Task: find the biaxial strain in the (0001) plane at which NbWSeS3 (P3m1) has a mean nearest-neighbour distance of 2.4734 Å, give or take 0.0020 Å. Each run uses PBE+D3(BJ) in VASP. Only a fixed set of settings is allowed: -2.4, -1.2, 0, +1.2 and +2.4 %.

A first calculation at 0 % gives 2.4568 Å. The result so far is too low. Physics gives a guide here: stretching a crystal usually moves its atoms apart. Following it, we choose +1.2 % and obtain 2.4650 Å. Fit a straight line to the last two points. It meets the target at about +2.4 %. So the next run is at +2.4 %, the nearest setting, and gives 2.4737 Å. That lies within the tolerance. The search is complete after three runs.